## Finding the strain along [010] under uniaxial stress that gives FeCuPt2 (Pmmm) a target volume per atom

We look for the strain along [010] under uniaxial stress at which FeCuPt2 (Pmmm) has a volume per atom of 13.55 Å³, within 0.01 Å³, using PBEsol calculations in GPAW. Calculations are available only at the following settings: -2, -1, 0, +1 and +2 %.

At 0 %, the result is 13.48 Å³. The value so far is too low. Since stretching a crystal usually gives it more volume, the next run moves to +1 %, which gives 13.52 Å³. Drawing a straight line through the last two results puts the target near +1.8 %. At the nearest setting, +2 %, the result is 13.55 Å³. That falls within the tolerance, which ends the search. It took three runs in total.